This search looks for the pressure at which Al2Ga2AsP3 (Pm) reaches a lattice parameter b of 3.8610 Å, within 0.0020 Å. I ran the calculations with PBEsol in VASP 6.6.1. Calculations can be carried out at 0, 0.5, 1, 1.5 and 2 GPa and at no other setting.

I began with a run at 0 GPa, which gave 3.8853 Å. The last value was too high. Because pressure usually shortens the lattice parameters, I chose 1 GPa for the next run, and it gave 3.8696 Å. From a straight line through the last two runs I expected the target near 1.55 GPa. The run at 1.5 GPa, the nearest setting, gave 3.8620 Å. The result lies within the tolerance of the target, so no further runs are needed.